**Locating a required density among crystals that contain zinc**

This experiment searches 11 crystals that contain zinc for a density of 4.14 g/cm³, with a tolerance of 0.08 g/cm³. The density of each candidate is obtained separately with PBEsol+D3 in SIESTA 5.4.2.

The candidates with their known mean atomic mass are as follows.

| candidate | structure | mean atomic mass (u) |
|---|---|---|
| Ba2Zn3As2O2 | I4/mmm | 73 |
| ZnCdSe2 | P3m1 | 84 |
| MgZn2CdO4 | Amm2 | 41 |
| Mg5ZnO6 | C2/m | 24 |
| Zn2SeS | Cm | 60 |
| Mg3Zn5O8 | Pm | 33 |
| K2Zn6O7 | P4_2/mnm | 39 |
| ZnSnO3 | R32 | 46 |
| Zn2SeS | P3m1 | 60 |
| ZnCd2Te3 | Pm | 112 |
| Zn4Ge2SnPbAs8 | C2 | 83 |

For crystals that contain zinc, previous results show that the density is mostly higher where the mean atomic mass is higher. The next candidate is chosen with this in mind.

1. The search starts with Zn2SeS (Cm), which gives 4.87 g/cm³.
2. Too high. Moving to a lower mean atomic mass, the search takes K2Zn6O7, whose mean atomic mass is 39 u, and obtains 5.04 g/cm³.
3. Against the rule of thumb, K2Zn6O7 lies further from the target than before. The mean atomic mass evidently does not decide the matter alone, and the search goes on. Since the value lies above the target, Mg5ZnO6 is chosen for its lower mean atomic mass of 24 u. Its result is 4.19 g/cm³.

This crystal meets the target of 4.14 g/cm³, which concludes the search after three runs.